To find a crystal with an elastic constant C13 of 50 GPa, within 2 GPa, among 10 crystals that contain gallium, we calculate the elastic constant C13 of the candidates one by one, with MACE-MPA-0 in MACE. The following table lists the volume per atom for each candidate, taken from earlier calculations.

<table>
<tr><th>candidate</th><th>structure</th><th>volume per atom (Å³)</th></tr>
<tr><td>Ga3CuP2S2</td><td>P-4m2</td><td>20.1</td></tr>
<tr><td>Ga4In2Au3</td><td>P-3m1</td><td>21.6</td></tr>
<tr><td>Ga2AsP</td><td>R-3m</td><td>17.8</td></tr>
<tr><td>Mn2Al2GaGe</td><td>P4mm</td><td>14.9</td></tr>
<tr><td>Sc2AlGaP4</td><td>P3m1</td><td>23.6</td></tr>
<tr><td>ScGaCu2O4</td><td>P-3m1</td><td>12.4</td></tr>
<tr><td>La2ScGaO6</td><td>P4/mmm</td><td>12.7</td></tr>
<tr><td>GaInN2</td><td>R-3m</td><td>11.3</td></tr>
<tr><td>GaBiO4</td><td>P3_121</td><td>16.5</td></tr>
<tr><td>GaFe6Ge2</td><td>P-62m</td><td>12.6</td></tr>
</table>

We are guided by earlier results for crystals that contain gallium, in which those with a larger volume per atom mostly show a lower elastic constant C13.

The first candidate is Ga3CuP2S2, and its elastic constant C13 comes out as 58 GPa. Too high. The next candidate, Ga4In2Au3, has a larger volume per atom of 21.6 Å³ and gives 50 GPa. This crystal satisfies the requirement, and we can stop after two runs.